We want to find, among 11 crystals of space group R-3m, a crystal with a Fermi velocity of 2.89 ×10⁵ m/s, allowing 0.07 ×10⁵ m/s either way. The Fermi velocity is calculated for one candidate after another with WC in FLEUR MaX-R8.1. The geometry of each crystal comes from an earlier relaxation with LDA, a separate method. We already have the mean atomic mass for all the candidates, as listed here.

| candidate | mean atomic mass (u) |
|---|---|
| Fe3Pd | 68 |
| MnNi | 57 |
| MnFe3 | 56 |
| Fe3Rh | 68 |
| ZnCu3 | 64 |
| NiCu | 61 |
| W2N | 127 |
| Mo2N | 69 |
| Ru2N | 72 |
| Fe3Co | 57 |
| Ta2N | 125 |

Earlier results tell us something helpful about crystals of space group R-3m: those with a higher mean atomic mass mostly have a higher Fermi velocity. We let this guide the search.

1. Starting with Ta2N, we get a Fermi velocity of 4.33 ×10⁵ m/s.
2. We are above the target, so we go to Ru2N, whose mean atomic mass of 72 u is lower. This gives 4.71 ×10⁵ m/s.
3. The rule of thumb did not hold for Ru2N, whose result moved away from the target. Other things besides the mean atomic mass play a role, so the search goes on. To bring the value down toward the target, we try MnFe3, with a lower mean atomic mass of 56 u. The result is 2.90 ×10⁵ m/s.

This crystal matches the target closely enough, and the search is complete.